At which biaxial strain in the (0001) plane does the strain normal to the plane of WMoSe3S (P3m1) come to -0.7 %, within 0.2 %? To answer this, PET-OMat-S+D3(BJ) calculations are run in UPET at several settings. Calculations are possible at -3, -1.5, +1.5 and +3 %. Settings in between these values are not covered.

The search starts at -3 %, where the result is 1.6 %. The next setting follows from the fact that a crystal that is stretched in a plane usually gets thinner across it. Since the value so far is too high, the run is made at -1.5 %, and the result is 0.8 %.

From the last two runs, a linear estimate puts the target at about +1.3 %. The run is made at +1.5 %, the nearest available setting, and gives -0.8 %. This value matches -0.7 % within the tolerance, which ends the search.

Here is the complete set of runs from this workflow, arranged by the order of execution.

```json
[
  {"strain (%)": -3, "normal strain (%)": 1.6},
  {"strain (%)": -1.5, "normal strain (%)": 0.8},
  {"strain (%)": 1.5, "normal strain (%)": -0.8}
]
```